The aim of this search is a volume per atom of 5.8 Å³ within 0.7 Å³ among 13 crystals that contain hydrogen. The volume per atom of each candidate was calculated individually with SevenNet-l3i5+D3(BJ) in SevenNet 0.13.0.

The mean atomic mass of each candidate is already known and is listed in the following table.

```
candidate             mean atomic mass (u)
CuH12C4N20F2 (P4nc)                     11
Na2HF (P4/mmm)                          16
CeCuSnH (P-3m1)                         81
Na2CaH2Cl2 (P4/mmm)                     23
HS (P4_12_12)                           17
K2CaH2Cl2 (P4/mmm)                      27
BaH2 (P6_3/mmc)                         46
H6SeC8 (P2_1)                           12
EuH2 (Pnma)                             51
Na2InH4BrO4 (P4/nmm)                    26
H6C8S (P2_1)                             9
H2O (I4_1/amd)                           6
H2O (P4_2nm)                             6
```

I picked the next candidate using a trend seen in earlier results for crystals that contain hydrogen, where those with a higher mean atomic mass mostly also have a larger volume per atom. For the first candidate, CuH12C4N20F2, the calculation gives 9.1 Å³. Since the result exceeds the target, the next candidate has a lower mean atomic mass. I took H2O (I4_1/amd) (6 u) and obtained 6.1 Å³. The search therefore ends here, with this crystal as the one sought.